Here I determine, with MACE-MPA-0 calculations in MACE, the pressure at which Li2TaNbO6 (P4/m) has a density of 5.65 g/cm³ within 0.01 g/cm³. I can give results for 0, 2, 4, 6 and 8 GPa only, since these are the settings at which runs are possible.

The first run, at 0 GPa, gives 5.43 g/cm³. The value so far is too low. Since pressure raises the density, I moved to 2 GPa, which gave 5.51 g/cm³. A linear estimate from the last two runs puts the target near 5.5 GPa, so I run at 6 GPa, the closest available setting. It gives 5.65 g/cm³. This result is within the tolerance, which ends the search after three runs.